Picking a crystal by minimum direct gap from crystals that contain lead

Question: which of the 12 crystals that contain lead has a minimum direct gap of 1.28 eV, within 0.09 eV? I calculate the minimum direct gap with r2SCAN+rVV10 in VASP, one candidate at a time. The geometries come from an earlier relaxation with r2SCAN. The mean atomic mass of each candidate, known before the search:

| candidate | structure | mean atomic mass (u) |
|---|---|---|
| Ba4Ti5PbO15 | P4/mmm | 49.43 |
| CsPbBr3 | Pnma | 115.96 |
| Ti3SnPb2O9 | P4/mmm | 54.71 |
| MgCdPb2O4 | Pm | 76.89 |
| Zr2HfPb3S9 | P3m1 | 84.74 |
| Pb10SeS9 | C2/m | 121.98 |
| SnPb2Se3 | Immm | 128.34 |
| Pb3Te2S | I4/mmm | 151.48 |
| SrSn2PbO6 | I-42m | 62.82 |
| Sn4PbTe5 | I4/mmm | 132.00 |
| HfTiPb2O6 | P4/mmm | 73.68 |
| Sn3PbO8 | Immm | 57.61 |

Earlier results for crystals that contain lead show that those with a higher mean atomic mass mostly have a smaller minimum direct gap. I use this to choose the next candidate. The first crystal I calculate is SnPb2Se3, with a minimum direct gap of 0.16 eV. Too low, so next a crystal with a lower mean atomic mass: Zr2HfPb3S9, at 84.74 u. It gives 1.23 eV. It matches 1.28 eV within the tolerance, so this is the crystal I wanted.